For RbYCdN2 (P222), the biaxial strain in the (100) plane giving a band gap of 0.323 eV within 0.008 eV is located by calculations with PBEsol in GPAW. Calculations are available only at the following settings: -2.4, -1.2, 0, +1.2 and +2.4 %.

The search starts at −1.2 %, with a result of 0.343 eV. Being too high, and with the direction not yet known from one run, the result calls for a second run at 0 %. This gives 0.301 eV. Neither −1.2 % nor 0 % gives a result within the tolerance of the target value, although the target of 0.323 eV lies between their results and no setting lies between them. The best available result is 0.343 eV, at −1.2 %. By linear interpolation, the target would be reached near −0.6 %.